The search covers 11 crystals of two elements for a Debye temperature of 701 K ± 20 K. Each candidate is calculated separately with PBEsol in VASP 6.6.1.

Mean atomic mass is already known for each candidate:

| candidate | structure | mean atomic mass (u) |
|---|---|---|
| Al3Ir | P-6m2 | 68 |
| SiSe2 | Cc | 62 |
| PdSi | P2_13 | 67 |
| VCr | CsCl type | 51 |
| MgPb3 | Cu3Au type | 161 |
| CaGe | Cmcm | 56 |
| BP | wurtzite | 21 |
| TcSi | P2_13 | 63 |
| CrMo | CsCl type | 74 |
| Si7C | I-42m | 26 |
| NaHg2 | P6/mmm | 141 |

In earlier results for crystals of two elements, the mean atomic mass and the Debye temperature mostly move in opposite directions. A candidate with a higher mean atomic mass is therefore expected to have a lower Debye temperature. First run: MgPb3, giving 125 K. The value is too low. CrMo, whose mean atomic mass is lower at 74 u, gives 505 K. From a straight line through the last two points, the target lies at a mean atomic mass of roughly 29 u. Si7C, with 26 u, comes closest and gives 694 K. The target is met within the tolerance, and this crystal ends the search.